### Search over biaxial strain in the (0001) plane for a target in-plane stress of GeC (R-3m)

The question is which biaxial strain in the (0001) plane brings the in-plane stress of GeC (R-3m) to 4.729 GPa within 1.000 GPa. It is answered by runs with PBEsol in Quantum ESPRESSO 7.5. The available settings are limited to -2.4, -1.2, +1.2 and +2.4 %.

The search starts at -1.2 %. The result is -5.666 GPa. So far the value is too low. It is known that more stretching needs more tensile stress. This points to +2.4 % as the next setting. The result is 9.488 GPa. The linear estimate from the last two runs is about +1.3 %. The next run uses the nearest available setting, +1.2 %, and gives 5.039 GPa. This is within the tolerance of the target. The search ends with three runs in total.